This entry searches 13 crystals that contain tellurium for one whose band gap is 0.7 eV to within 0.1 eV. Candidates are calculated one after another with PBE0, using VASP. The geometries are taken from an earlier relaxation carried out with PBE+D3(BJ). Already known for all of them, the mean atomic mass is shown in the following table.

```
candidate,mean atomic mass (u)
In4Te2SeS (P3m1),103.19
In2TeSe (R3m),109.05
Ga6TeSe3S2 (P321),70.58
Sb4Te5S (Pm),115.71
BiSb3Te5Se (R3m),129.12
Al2TeSe (R3m),65.13
Ga2TeSe (R3m),86.50
La3Sc2GaTe9 (P31m),114.98
ScSbTeSe2 (R3m),90.45
Hf2TeSe3 (P2_1/m),120.25
HfTeSe (P2/m),128.35
LaGaTe3 (P3m1),118.29
Ga2TeSe (P-6m2),86.50
```

Earlier results for crystals that contain tellurium show that those with a higher mean atomic mass mostly have a smaller band gap, and this guides the choice of candidates.

The calculation for Sb4Te5S, the first candidate, yields a band gap of 0.9 eV.

As the result is too high, the search moves to a higher mean atomic mass and takes LaGaTe3 (118.29 u), which comes out at 1.4 eV.

With LaGaTe3 the value went the wrong way, despite what the mean atomic mass suggested, so more than the mean atomic mass is at work here. Further candidates follow. To bring the result down, a crystal with a higher mean atomic mass is needed, and BiSb3Te5Se, with a mean atomic mass of 129.12 u, gives 0.7 eV.

This result lies within the tolerance, and the crystal is the one sought.